**Bulk modulus across crystals that contain aluminium: finding a suitable candidate**

We look among 11 crystals that contain aluminium for one with a bulk modulus of 133.15 GPa, to within 5.00 GPa. Each candidate is calculated separately with r2SCAN in the unnamed code.

From earlier calculations, the mean nearest-neighbour distance of each candidate is already known:

| candidate | mean nearest-neighbour distance (Å) |
|---|---|
| LiAl2Rh (Heusler) | 2.59 |
| Al2GeC (P6_3/mmc) | 2.24 |
| Al2RhIr (P4/mmm) | 2.58 |
| TiAl2Rh (P3m1) | 2.63 |
| Al2B4Sb2AsP3 (Cm) | 2.13 |
| AlGaCu2O4 (R-3m) | 1.88 |
| ScAl2InN4 (P3m1) | 1.96 |
| AlInAs2 (P-4m2) | 2.51 |
| MgAlInO4 (R3m) | 1.94 |
| Ba2TaAlO6 (Fm-3m) | 2.15 |
| AlGaIn4Sb6 (P3m1) | 2.76 |

Earlier results for crystals that contain aluminium show that those with a larger mean nearest-neighbour distance mostly have a lower bulk modulus. We use this to guide the choice of the next candidate.

Run 1: AlGaCu2O4, giving 181.54 GPa. Since the value is too high, the next choice is Ba2TaAlO6, whose mean nearest-neighbour distance of 2.15 Å is larger. It yields 178.10 GPa. That is above the target, so the next candidate should have a larger mean nearest-neighbour distance: AlInAs2, whose mean nearest-neighbour distance is 2.51 Å. It gives 66.42 GPa. The last two results, joined by a straight line, indicate a mean nearest-neighbour distance of about 2.29 Å. The next candidate is therefore Al2GeC, whose mean nearest-neighbour distance of 2.24 Å is closest, and the calculation gives 129.94 GPa. This crystal meets the target of 133.15 GPa within the tolerance, so it is the one we were looking for, found after four runs.